Task: among 9 crystals that contain tellurium, find one with a maximum zone-centre phonon frequency without LO shift of 247.2 cm⁻¹ ± 20.0 cm⁻¹. Each candidate is calculated separately with PET-OMat-S in UPET 0.3.1. The mean nearest-neighbour distance of each candidate is known from earlier calculations:

| candidate | structure | mean nearest-neighbour distance (Å) |
|---|---|---|
| MgZn2Pb3Te6 | P3m1 | 2.88 |
| HgPb3Te4 | R-3m | 3.22 |
| LuGa3Te4 | I422 | 2.94 |
| CdSnTeSe | R3m | 2.95 |
| HgPb5TeSe5 | P3m1 | 3.00 |
| In4TeSe2S | Cm | 2.81 |
| Zn2TeSe | P3m1 | 2.54 |
| ZnSnTeC | I2_12_12_1 | 2.31 |
| CoGe2TeO6 | Fm-3m | 2.11 |

In earlier results for crystals that contain tellurium, mean nearest-neighbour distances and maximum zone-centre phonon frequencies without LO shift mostly move in opposite directions: a larger mean nearest-neighbour distance, a lower maximum zone-centre phonon frequency without LO shift. The selection follows this trend.

We start with ZnSnTeC and obtain 528.3 cm⁻¹. Since that is too high, In4TeSe2S, with a larger mean nearest-neighbour distance of 2.81 Å, is next. Result: 284.4 cm⁻¹. From the last two results, a linear estimate puts the target near a mean nearest-neighbour distance of 2.89 Å. The next candidate is therefore MgZn2Pb3Te6, with 2.88 Å. It gives 241.5 cm⁻¹. This is the crystal that was looked for. Total: three runs.